The aim is to find the share of Si replaced by Ge at which the electronic permittivity of SiO2 (P1) reaches 2.28, within 0.01. Calculations with r2SCAN+D3(BJ)-ATM in the unnamed plane-wave code are used to answer this. Runs can be carried out at 0, 25, 50 and 100 %, and at no other settings.

A first calculation is made at 0 % and gives 1.98. Because the opening run at the extreme end of the range already produced a value below the target, the search could move in one direction only. At 25 % the result was 2.06. A linear estimate based on the last two results gives about 94 %. At 100 %, the nearest available setting, the value is 2.28. With this value inside the tolerance, no further runs are needed.